My aim was to find a crystal among 11 crystals that contain hafnium with a density of 11.2 g/cm³, allowing a deviation of 0.2 g/cm³. Each candidate was calculated separately with PBE in the unnamed plane-wave code. The candidates and their known mean atomic mass are given in the following table.

\begin{tabular}{lr}
\hline
candidate & mean atomic mass (u) \\
\hline
HfC (wurtzite) & 95.25 \\
HfB3 (Im-3m) & 52.73 \\
CaHf (P4/mmm) & 109.28 \\
Hf2SiBr (P6/mmm) & 116.24 \\
HfPb2 (P6/mmm) & 197.63 \\
HfMoC2 (P4/mmm) & 74.62 \\
HfS4 (F-43m) & 61.35 \\
HfTiS3 (cubic perovskite) & 64.51 \\
LaHfO (P4/mmm) & 111.13 \\
Hf3Si2F (P6/mmm) & 101.77 \\
HfS4 (I4/m) & 61.35 \\
\hline
\end{tabular}

My choice was guided by a trend in earlier results for crystals that contain hafnium: those with a higher mean atomic mass mostly also have a higher density.

I began the search with HfTiS3 and obtained 5.5 g/cm³. Since the result was below the target, I moved to a higher mean atomic mass and tried Hf2SiBr (116.24 u), which gave 8.2 g/cm³. To bring the result up, I went to HfPb2, which has a higher mean atomic mass (197.63 u). Its result was 12.2 g/cm³. In the end, the search gave no crystal in the range I needed. My results and the search rule placed the wanted mean atomic mass between 116.24 u and 197.63 u, and none of the candidates still open to me has a value there. The nearest result I obtained belongs to HfPb2, with 12.2 g/cm³.